## Screening crystals of space group C2/m for a target minimum optical phonon frequency

The task is to find, among 10 crystals of space group C2/m, a crystal with a minimum optical phonon frequency of 168 cm⁻¹. The tolerance is 3 cm⁻¹. The calculations use PET-MAD-S 1.6+D3(BJ) in UPET, one candidate at a time. Before the search, the mean atomic mass is known for all candidates. Here are the values.

```
candidate,mean atomic mass (u)
Zr2Hf3S10,69.2
Bi4Sb2Te9,148.5
CaC2,21.4
HfPtSe4,114.9
BaC2,53.8
CdHgCl4,75.8
As2Se3,77.4
MgC2,16.1
Nb2Sn3S10,57.5
SrC2,37.2
```

Within crystals of space group C2/m, crystals with a higher mean atomic mass mostly show a lower minimum optical phonon frequency. This comes from earlier results. It guides which candidate we try.

The search begins with SrC2, which gives 74 cm⁻¹. The value is too low. We therefore choose a crystal with a lower mean atomic mass. That crystal is MgC2, with 16.1 u. It gives 166 cm⁻¹. The value meets the target of 168 cm⁻¹. The search ends with this crystal.